Matching a target effective hole mass among crystals that contain germanium

The aim is to find, among 9 crystals that contain germanium, one with an effective hole mass of 0.056 mₑ, give or take 0.010 mₑ. Candidates are calculated one by one with r2SCAN+rVV10 in VASP. For the record, rVV10 was used to relax the crystal structures before these values were calculated. From previous calculations, the band gap of every candidate is known. The table lists them.

```
candidate     structure  band gap (eV)
GeBiSb3Te7         P3m1            0.4
GeBiSb3S7          P3m1            0.6
GeSb2Te2Se2         R3m            0.4
Ge4TeSe2S            Pm            0.8
InGeSb3S7          P3m1            0.7
GeBiSbTe4          R-3m            0.5
Ge6Sn2TeSe6S         Cm            0.9
ScGe2SbTe5         P3m1            0.4
GeBi3SbSe7         P3m1            0.4
```

Earlier results for crystals that contain germanium show that those with a larger band gap mostly have a larger effective hole mass, which helps guide the choice. Candidate one is InGeSb3S7, and it gives 0.693 mₑ. That is too high, so a crystal with a smaller band gap is next: GeBiSb3Te7, whose band gap is 0.4 eV. It gives 0.058 mₑ. This crystal meets the target, so the search is done.